**Search among crystals of three elements for a target mean nearest-neighbour distance**

Which of 12 crystals of three elements has a mean nearest-neighbour distance of 3.05 Å, within 0.04 Å? Candidates are calculated one at a time with PBE in ABINIT 10.8.3.

The candidates and their known mean atomic masses are listed below.

```
candidate          mean atomic mass (u)
GaInSb2 (R3m)                     107.0
ZnSiP2 (Ama2)                      38.9
HfSiC2 (P3m1)                      57.6
NaLi5Sb2 (P3m1)                    37.7
RbAlO2 (Fd-3m)                     36.1
TiSiO4 (Cmmm)                      23.3
AlSbP2 (R3m)                       52.7
CaReH9 (P6_3/mmc)                  21.4
Hf3TaC4 (Pm-3m)                    95.6
BeHg2Te3 (Imm2)                   132.2
Y3CuAu2 (P-3m1)                   120.7
Mg3ZnO4 (Pm-3m)                    25.3
```

The choice of candidates is guided by earlier results for crystals of three elements. In these, the mean nearest-neighbour distance is mostly larger when the mean atomic mass is higher.

For AlSbP2, the first candidate, the mean nearest-neighbour distance is 2.44 Å.

Since the value is too low, Y3CuAu2 is taken next for its higher mean atomic mass of 120.7 u. The result is 3.03 Å.

The result agrees with the target of 3.05 Å within the tolerance. This crystal is the one looked for.